## A crystal with a target density from a set of crystals of space group P-62m

Which of 9 crystals of space group P-62m has a density of 11.53 g/cm³ within 0.40 g/cm³ is determined by PET-OMat-S calculations in UPET, one candidate at a time. For all candidates, the mean atomic mass is known beforehand:

\begin{tabular}{lr}
\hline
candidate & mean atomic mass (u) \\
\hline
Li6CoBi2 & 58 \\
TaNbWC3 & 82 \\
Ti3Nb3SiGe2 & 66 \\
Mg2Zn & 38 \\
Li6CoAs2 & 28 \\
PdPtSi & 110 \\
Li6CoSb2 & 38 \\
Ba2NaLiSb2 & 91 \\
WN & 99 \\
\hline
\end{tabular}

Earlier results for crystals of space group P-62m show that those with a higher mean atomic mass mostly have a higher density, which guides the choice.

We start with Li6CoBi2, which gives 4.90 g/cm³. To raise the result, WN is chosen for its higher mean atomic mass of 99 u. It gives 14.97 g/cm³. Linear estimation from the last two results suggests a mean atomic mass near 85 u. Among the remaining crystals, TaNbWC3 with 82 u is closest and gives 11.47 g/cm³. With the target of 11.53 g/cm³ met within tolerance, this crystal ends the search. In total, three runs were made.